# Search for a specified formation energy among crystals that contain barium

The task is to identify which of 12 crystals that contain barium has a formation energy of −1.525 eV/atom, within 0.080 eV/atom. The formation energy is calculated for one candidate at a time with PBEsol in VASP. For each candidate, the volume per atom is already known from previous calculations and is listed below.

| candidate | volume per atom (Å³) |
|---|---|
| BaGeSO2 (P4/mmm) | 15.7 |
| BaZrAl2O6 (Imm2) | 10.9 |
| BaSrNiAsO6 (P4/nmm) | 11.5 |
| BaNa2S2 (P-3m1) | 26.4 |
| Ba3Sr3Zn2N6 (P-6) | 20.3 |
| BaNaTiBiO6 (F-43m) | 13.4 |
| BaRu2PbO6 (I-42m) | 12.4 |
| BaNb2PbO6 (P4/mmm) | 13.4 |
| Ba2CaWO6 (I4/m) | 14.6 |
| Ba3Mn2Se8 (R-3m) | 27.4 |
| Ba2NCl (R-3m) | 26.7 |
| BaZrAl2O6 (P2_1/c) | 13.6 |

The selection relies on a trend seen in earlier results for crystals that contain barium: those with a larger volume per atom mostly have a higher formation energy. Starting with BaZrAl2O6 (P2_1/c), the calculation yields a formation energy of −3.118 eV/atom. Since the result falls short of the target, the next candidate should have a larger volume per atom. This is BaNa2S2 (26.4 Å³), which gives −1.497 eV/atom. This crystal matches the target of −1.525 eV/atom within the tolerance. The search ends after two runs.